# Searching crystals that contain oxygen for a target mean nearest-neighbour distance

Which of 9 crystals that contain oxygen has a mean nearest-neighbour distance of 2.1264 Å, within 0.0100 Å? The mean nearest-neighbour distance is determined for one candidate at a time with MACE using MACE-MPA-0.

The mean atomic mass of every candidate is already known and is listed in the following table.

| candidate | structure | mean atomic mass (u) |
|---|---|---|
| Zr2GeSnO8 | Amm2 | 41.8 |
| V2WO8 | Cmm2 | 37.6 |
| HfVO4 | P2_1/c | 48.9 |
| SrCaHf2O6 | Amm2 | 58.1 |
| BaTiO3 | R-3 | 46.6 |
| BaCa3Pd2O6 | C2 | 47.2 |
| Zn2SiSnO6 | R3 | 37.4 |
| ZrSi3O8 | C222 | 25.3 |
| CaZn5O6 | Cm | 38.6 |

Earlier results for crystals that contain oxygen show that those with a higher mean atomic mass mostly have a larger mean nearest-neighbour distance, and this trend guided the choice of candidates.

1. The search starts with CaZn5O6, for which the calculation gives 2.0180 Å.
2. The value lies below the target, which points to a candidate whose mean atomic mass is higher. For BaTiO3, with 46.6 u, the result is 2.0644 Å.
3. The linear estimate points to a mean atomic mass of about 57.3 u, and among the crystals still available SrCaHf2O6, at 58.1 u, lies closest. It gives 2.1272 Å.

This crystal is therefore the one that was sought, and the search ended there.